The volume per atom of crystals that contain tin and a search for a target value

We search 10 crystals that contain tin for one with a volume per atom of 26.82 Å³. A deviation of up to 0.70 Å³ is accepted. Each candidate is calculated in turn with PBE in the unnamed plane-wave code. The table below lists the mean atomic mass of each candidate. These values are already known.

| candidate | mean atomic mass (u) |
|---|---|
| CdSn2O3 (P6/mmm) | 66 |
| SnO2 (F-43m) | 50 |
| SnPb2S3 (P-3m1) | 105 |
| Sn2As3 (Amm2) | 92 |
| Ga2SnO4 (Fmmm) | 46 |
| SnBi2O5 (Pmmn) | 77 |
| SnBi2O4 (spinel) | 86 |
| SnH (I4/mmm) | 60 |
| CsSn2 (R-3m) | 123 |
| Sn4AsSe (P4mm) | 105 |

Earlier results for crystals that contain tin help here. In them, mean atomic mass and volume per atom mostly increase together. The choice of candidate follows from this.

CsSn2 is the first candidate. It gives a volume per atom of 45.34 Å³. This result is too high. A crystal with a lower mean atomic mass is tried next. That is CdSn2O3, with a mean atomic mass of 66 u. It gives 16.43 Å³. The last two results define a straight line. That line reaches the target at a mean atomic mass of about 86 u. Of the candidates left, SnBi2O4 is nearest (86 u). It yields 18.46 Å³. This result is too low. A crystal with a higher mean atomic mass is tried next. That is SnPb2S3, with a mean atomic mass of 105 u. It gives 26.44 Å³. This is within the tolerance of the target. This crystal is the one we were looking for.